Which of 13 crystals that contain sulfur has a formation energy of -0.161 eV/atom, within 0.040 eV/atom? The formation energy is calculated with PBE in Quantum ESPRESSO, one candidate at a time.

The following table gives the known mean atomic mass of each candidate.

```
candidate	structure	mean atomic mass (u)
V2SeS	P-6m2	53.23
CaSO4	F-43m	22.69
Hg8Te3Se4S	P3m1	145.97
SnPbSeS	P4/mmm	109.24
Mg5Te2SeS2	I-4m2	51.98
Zr3S	P6_322	76.43
TiS	zinc blende	39.96
Ge2SnS3	I4/mmm	60.02
Cu2AuAsSeS3	Cm	71.77
HgPbSeS	Pmm2	129.71
Zn4Se3S	Pm-3m	66.31
Hg4TeSeS2	R3m	134.13
Ga6SbPS4	C2/m	58.28
```

Within crystals that contain sulfur, earlier results show mean atomic mass and formation energy mostly rising together, a higher mean atomic mass with a higher formation energy. This guides the search.

1. The search starts with Zn4Se3S, which gives -0.406 eV/atom.
2. The value lies below the target, so Zr3S is chosen for its higher mean atomic mass, 76.43 u. It yields -0.771 eV/atom.
3. The rule of thumb fails for Zr3S, whose result lies further from the target. The mean atomic mass is not the only factor. Since the result lies below the target, I pick HgPbSeS, whose mean atomic mass is higher at 129.71 u. It gives -0.251 eV/atom.
4. Drawing a straight line through the two most recent results points to a mean atomic mass of roughly 138.93 u. Among the candidates left, Hg4TeSeS2 lies closest, at 134.13 u, and its calculation returned -0.126 eV/atom.

That is close enough to the target, and this crystal is the one looked for.